# Mean nearest-neighbour distance of In3Sb2P (I-4m2) as a function of biaxial strain in the (001) plane

Calculations with PBE+D3(BJ) in CP2K are used to find the biaxial strain in the (001) plane at which In3Sb2P (I-4m2) has a mean nearest-neighbour distance of 2.731 Å, within 0.001 Å. Runs are possible only at the following settings: 0, +0.5, +1 and +1.5 %.

At 0 %, a value of 2.723 Å is obtained in the first run.

Because stretching a crystal usually moves its atoms apart, and the value so far is too low, the search was moved to +1 %. A value of 2.731 Å was found. The target of 2.731 Å is thereby met within the tolerance. No further runs are needed.